**Screening crystals with the half-Heusler structure by volume per atom**

Question: which of 14 crystals with the half-Heusler structure has a volume per atom of 23.6 Å³, within 0.4 Å³? We calculate the volume per atom with PBEsol in the unnamed plane-wave code, one candidate at a time. Each candidate with its mean atomic mass, which we already have:

| candidate | mean atomic mass (u) |
|---|---|
| HfRhSb | 134.39 |
| CeSeO | 78.36 |
| AlCuRh | 64.48 |
| GdPtSb | 158.03 |
| LaPtSn | 150.90 |
| CoPtSi | 94.03 |
| LiCuS | 34.18 |
| HfSeO | 91.15 |
| MgCuSn | 68.85 |
| MgAuSn | 113.33 |
| PdPtSi | 109.86 |
| VRuSi | 60.03 |
| ZrPtGe | 119.64 |
| MgAgSn | 83.63 |

Earlier results on crystals with the half-Heusler structure link the two properties. Where the mean atomic mass is higher, the volume per atom is mostly larger as well, and this guides which candidate to try. The first crystal calculated is HfSeO. Result: 17.1 Å³. The value falls short. A higher mean atomic mass should help, so GdPtSb, at 158.03 u. It gives 23.6 Å³. That matches the target of 23.6 Å³, so this crystal is the one, found after two runs.